The aim is to find the share of Pb replaced by Al at which the lattice parameter a of GePb (zinc blende) reaches 6.28 Å, within 0.01 Å. Calculations with PET-OMAD-S in UPET 0.3.1 are used to answer this. The choice is limited to 0, 6.25, 12.5 and 25 %, because runs were possible only at these settings.

We start at 12.5 %, which gives 6.25 Å. Too low so far, and with only one run the direction is not known. A second run at 0 % gives 6.32 Å. From a straight line through the last two runs, the target should be reached near 7.1 %. The run at 6.25 %, the nearest available setting, gives 6.29 Å. The difference from the target is within the tolerance, and the search was complete after three runs.